# Matching a wanted density of states near the Fermi level within crystals that contain tantalum

Among 14 crystals that contain tantalum, one is sought whose density of states near the Fermi level is 0.662 states/eV per atom within 0.020 states/eV per atom. Calculations with PBEsol in ABINIT are run on one candidate after another.

We have the volume per atom for all candidates from earlier calculations. They are listed here.

| candidate | structure | volume per atom (Å³) |
|---|---|---|
| TaInS2 | P-6m2 | 20.264 |
| TaNb3N4 | P-6m2 | 10.443 |
| Ta3NbC4 | P4/mmm | 10.960 |
| ZrTaN2 | P-6m2 | 11.025 |
| TaNbMo2 | C2/m | 16.349 |
| TaNb2W | Heusler | 16.972 |
| TaNbC2 | R-3m | 10.989 |
| Ta3SiGe4 | P-43m | 23.745 |
| TaMo | CsCl type | 16.314 |
| TaMo5 | P2/m | 15.697 |
| TaP | WC type | 15.466 |
| Zr2TaSbN4 | P-6m2 | 12.500 |
| HfTa3C4 | I4/mmm | 11.210 |
| TaMoN2 | P-6m2 | 10.286 |

The choice is guided by earlier results for crystals that contain tantalum. There, crystals with a larger volume per atom mostly had a higher density of states near the Fermi level.

Candidate one is TaNb2W, which gives 1.019 states/eV per atom.

The result is too high. We move to TaNb3N4, whose volume per atom is smaller at 10.443 Å³, and get 0.193 states/eV per atom.

By a linear estimate, the target needs a volume per atom of about 14.150 Å³. Among the remaining crystals, TaP is closest at 15.466 Å³. Its result is 0.144 states/eV per atom.

TaP went the wrong way, which shows that the volume per atom alone does not settle it. Since the result is too low, we turn to TaNbMo2, which has a larger volume per atom (16.349 Å³). It gives 0.654 states/eV per atom.

That matches 0.662 states/eV per atom within the tolerance, so this is our crystal.